Task: find the strain along [010] under uniaxial stress that brings the uniaxial stress of Co5RuW2 (Amm2) to 5.435 GPa (tolerance 1.000 GPa). Method: r2SCAN, program: VASP. The set of settings for which results can be obtained is limited to -3, -1.5, +1.5 and +3 %.

First run: +3 %, result 10.990 GPa.
The value so far is too high. Since more stretching needs more tensile stress, the next run uses +1.5 %. It gives 6.002 GPa.
The deviation from the target 5.435 GPa is within the tolerance. The search ends here.